The strain along [111] under uniaxial stress at which the mean nearest-neighbour distance of AlAs (zinc blende) reaches 2.4377 Å, within 0.0020 Å, is sought by calculations with r2SCAN+D4 in VASP 6.6.1. Calculations are available for -3, -2, -1 and 0 % only.

The first calculation, at 0 %, results in 2.4500 Å. The result is too high, and stretching a crystal usually moves its atoms apart. The next setting is therefore -2 %, for which 2.4258 Å is obtained.

A straight line through the last two runs reaches the target at about -1.0 %. The nearest available setting, -1 %, gives 2.4375 Å. The target is thus met within the tolerance after three runs.

The runs are summarised in the following table, in the order in which they were carried out.

```
strain (%),mean nearest-neighbour distance (Å)
0,2.4500
-2,2.4258
-1,2.4375
```